Which of 17 crystals that contain arsenic has an effective hole mass of 0.989 mₑ, within 0.080 mₑ? The effective hole mass is calculated for one candidate at a time with PBEsol in VASP. The structures used here come from an earlier relaxation with PBE.

The table below lists the minimum direct gap of each candidate, as known from earlier calculations.

```json
[
  {"candidate": "InHgAsS3", "structure": "Cc", "minimum direct gap (eV)": 0.914},
  {"candidate": "Al3Ga2As5", "structure": "R3m", "minimum direct gap (eV)": 0.798},
  {"candidate": "Zn3As2O8", "structure": "C2/c", "minimum direct gap (eV)": 2.212},
  {"candidate": "Na2TaAsO6", "structure": "R-3", "minimum direct gap (eV)": 2.437},
  {"candidate": "Zr2As3PS12", "structure": "Pm", "minimum direct gap (eV)": 1.095},
  {"candidate": "VBi2AsO8", "structure": "I-4", "minimum direct gap (eV)": 2.389},
  {"candidate": "Ga4AsP3", "structure": "Amm2", "minimum direct gap (eV)": 1.037},
  {"candidate": "Na3AsSe4", "structure": "P-42_1c", "minimum direct gap (eV)": 0.470},
  {"candidate": "AlGa2As2P", "structure": "P3m1", "minimum direct gap (eV)": 0.717},
  {"candidate": "Al4AsP3", "structure": "Amm2", "minimum direct gap (eV)": 1.347},
  {"candidate": "Al12SbAs9P2", "structure": "Pm", "minimum direct gap (eV)": 1.181},
  {"candidate": "Li2TaAsO6", "structure": "R3", "minimum direct gap (eV)": 3.117},
  {"candidate": "Cs2AgAsCl6", "structure": "Fm-3m", "minimum direct gap (eV)": 2.250},
  {"candidate": "Na3AsS4", "structure": "P-42_1c", "minimum direct gap (eV)": 1.431},
  {"candidate": "Al5AsP4", "structure": "R3m", "minimum direct gap (eV)": 2.223},
  {"candidate": "TaAg2AsO6", "structure": "R-3", "minimum direct gap (eV)": 1.354},
  {"candidate": "AlGa4As5", "structure": "I-4m2", "minimum direct gap (eV)": 0.391}
]
```

Earlier results for crystals that contain arsenic show that those with a larger minimum direct gap mostly have a larger effective hole mass. This trend guides the choice of the next candidate.

The first candidate is AlGa2As2P. Its effective hole mass comes out as 0.142 mₑ. This is too low, so a crystal with a larger minimum direct gap comes next. It is Al12SbAs9P2, with a minimum direct gap of 1.181 eV, and it gives 0.249 mₑ. The next candidate, Na3AsS4, has a larger minimum direct gap of 1.431 eV, since the last result was too low. It gives 1.019 mₑ. With this result the target is met within the tolerance. This crystal is the answer, and the search took three runs.